### Worked exercise: setting the shear modulus of InN (zinc blende) through the share of In replaced by Al

Task: find the share of In replaced by Al that gave InN (zinc blende) a shear modulus of 119.4 GPa, to within 3.0 GPa. The calculations were done with PBEsol in VASP. Runs could be carried out only at 25, 50, 75 and 100 %, so the search was restricted to these settings.

Starting at 25 %, we found 64.7 GPa. With the first run at the end of the available range and its result too low, every remaining candidate lay on one side. We took 75 % next and obtained 96.3 GPa.

That step moved in the right direction but fell short, so we went on to 100 % and obtained 119.7 GPa. With the result inside the tolerance around the target of 119.4 GPa, the search finished after three runs. By interpolation, the setting for exactly 119.4 GPa was about 99.7 %.